Target: a density of states near the Fermi level of 1.722 states/eV per atom for La (hcp), within 0.005 states/eV per atom, reached by adjusting the biaxial strain in the (10-10) plane. Each run is an r2SCAN calculation in the unnamed plane-wave code. Runs are restricted to the settings -2.25, -1.5, -0.75 and 0 %.

At 0 %, the first result is 1.784 states/eV per atom. An extreme setting was used first and produced a result above the target. Only one side of the range is left to search. -1.5 % gave 1.719 states/eV per atom. This is within the tolerance of the target, and the search ends. Exactly 1.722 states/eV per atom would be expected at about -1.431 %, interpolating between runs.